We seek the pressure at which PtSiSnC (R3m) has a lattice parameter a of 3.057 Å. A deviation of 0.005 Å is accepted. The lattice parameter a is calculated with LDA, using GPAW. Calculations are available only at the following settings: 0, 4, 8 and 16 GPa.

A first calculation at 0 GPa yields 3.085 Å.

So far the result is too high. It is known that pressure usually shortens the lattice parameters. The search therefore moves to 8 GPa. The value there is 3.030 Å.

A straight line through the two latest results suggests about 4.1 GPa. Since 4 GPa is the nearest setting, we run there. It gives 3.056 Å.

This is within the tolerance. No further run is needed.